# Matching a wanted electron affinity within single layers that contain sulfur

Which of 14 single layers that contain sulfur has an electron affinity of 4.529 eV, within 0.100 eV? The electron affinity is calculated for one candidate at a time with HSEsol in VASP. Before these calculations, the crystal structures had been relaxed with PBE.

The candidates and their band gaps, as found in earlier calculations, are these:

| candidate | band gap (eV) |
|---|---|
| Pb4S3O | 1.5 |
| GeSnSe2S2 | 0.9 |
| Hf3TeS5 | 0.7 |
| TiS2 | 0.7 |
| Ge2SeS | 1.9 |
| ZrTiSn2S8 | 0.9 |
| WMo3S8 | 2.2 |
| PtS2 | 2.6 |
| GaInSeS | 2.1 |
| ZrTiPt2S8 | 1.4 |
| ZrS2 | 2.0 |
| Pb4SO3 | 2.4 |
| Bi2Se2S | 1.4 |
| As2Se2S | 2.7 |

Among single layers that contain sulfur, a larger band gap has mostly gone with a smaller electron affinity in earlier results, and the search uses this. For ZrS2, calculated first, the result is 5.096 eV. The result is above the target. We turn to Pb4SO3, whose band gap is larger at 2.4 eV, and obtain 2.449 eV. Based on a straight line through the last two values, the target lies at a band gap of approximately 2.1 eV. The closest candidate not yet calculated is GaInSeS, at 2.1 eV, and its result is 4.474 eV. This crystal is therefore the one sought, and the search ends after three runs.